## Searching crystals of three elements for a given minimum direct gap

Among 10 crystals of three elements, one is sought whose minimum direct gap is 5.35 eV, within 0.10 eV. Each candidate is calculated in turn, using GLLB-SC in GPAW. Before these calculations, the structures were relaxed with PBE.

The candidates and their known values of mean atomic mass are shown below.

```json
[
  {"candidate": "Mg5ZnSe6", "structure": "R3", "mean atomic mass (u)": 55},
  {"candidate": "Ti5SiN8", "structure": "I-4", "mean atomic mass (u)": 27},
  {"candidate": "YAgS2", "structure": "R-3m", "mean atomic mass (u)": 65},
  {"candidate": "Ga4AsP3", "structure": "P-43m", "mean atomic mass (u)": 56},
  {"candidate": "PbTiO3", "structure": "cubic perovskite", "mean atomic mass (u)": 61},
  {"candidate": "CaPbS2", "structure": "P4/mmm", "mean atomic mass (u)": 78},
  {"candidate": "Hf3Ge3N8", "structure": "R3", "mean atomic mass (u)": 62},
  {"candidate": "Al7GaN8", "structure": "P3m1", "mean atomic mass (u)": 23},
  {"candidate": "ZnCdTe2", "structure": "Pmn2_1", "mean atomic mass (u)": 108},
  {"candidate": "GeSnO3", "structure": "cubic perovskite", "mean atomic mass (u)": 48}
]
```

Earlier work on crystals of three elements gives a rule. A higher mean atomic mass mostly means a smaller minimum direct gap. The search follows this rule.

1. The first calculation is for Hf3Ge3N8. Its minimum direct gap is 2.45 eV.
2. The result is too low. The next candidate is Al7GaN8, with a lower mean atomic mass of 23 u. It gives 5.30 eV.

That matches the target. No further crystal needs to be checked.